# Adjustment of share of Si replaced by Sn to obtain a prescribed shear modulus for Si3GeO8 (P2/m)

For Si3GeO8 (P2/m), the share of Si replaced by Sn is varied until the shear modulus comes within 5 GPa of 146 GPa, with each setting calculated in the unnamed code at the PBEsol level. Runs are possible at the following settings only: 0, 33.3, 66.7 and 100 %.

At 66.7 %, a value of 115 GPa is obtained in the first run.

Because a single run gives no indication of how the setting should be changed to raise the value, a second run is performed at 33.3 %. The result is 145 GPa. The search therefore ends, the target of 146 GPa having been reached within the tolerance after two runs.